Calculations with LDA in Quantum ESPRESSO serve to establish the pressure at which LaAlO3 (cubic perovskite) attains a lattice parameter a of 3.7108 Å, within 0.0030 Å. The available runs are restricted to the settings 0, 3, 6, 9 and 12 GPa.

The first run, at 0 GPa, gives 3.7444 Å. The last value was too high. Because pressure usually shortens the lattice parameters, the search continued at 6 GPa, where the value is 3.7128 Å. The result agrees with the target of 3.7108 Å within the tolerance, so no further run is needed.